Which of 11 crystals that contain tantalum has a longitudinal speed of sound of 5.344 km/s, within 0.070 km/s? We calculate longitudinal speed of sound for one candidate at a time, at the MACE-MPA-0 level with MACE 0.3.16.

As a starting point, the table below gives the volume per atom of each candidate from earlier calculations.

| candidate | volume per atom (Å³) |
|---|---|
| Na2TaAsO6 (R-3) | 11.07 |
| Ta2NbMoC4 (C2/m) | 11.14 |
| Ta3C2N (R32) | 11.43 |
| TiTaCN (P4/mmm) | 10.34 |
| TaVP2 (Imm2) | 14.39 |
| TaNb2N5 (Cmc2_1) | 13.11 |
| MgTa2SiO8 (P2) | 10.43 |
| Ba2TaOsO6 (P4/mmm) | 13.92 |
| LaYTaNbO8 (C2) | 13.46 |
| HfTa2V2C5 (Imm2) | 10.64 |
| Ta4NbV3C4 (Pm) | 12.88 |

Within crystals that contain tantalum, previous results link a larger volume per atom mostly to a lower longitudinal speed of sound. The next candidate is chosen with this in mind.

The first candidate, Ta3C2N, gives a longitudinal speed of sound of 5.616 km/s. A larger volume per atom is needed, and Ta4NbV3C4 (12.88 Å³) is calculated next, returning 5.798 km/s. For Ta4NbV3C4, the value departs from the target despite the guidance from volume per atom. Other factors evidently matter, and the search goes on. Next is LaYTaNbO8, whose volume per atom of 13.46 Å³ is larger. Its result is 5.634 km/s. Since the value is too high, Ba2TaOsO6 is tried next, having a larger volume per atom of 13.92 Å³. It yields 5.390 km/s. At 5.390 km/s, the value for Ba2TaOsO6 satisfies the target.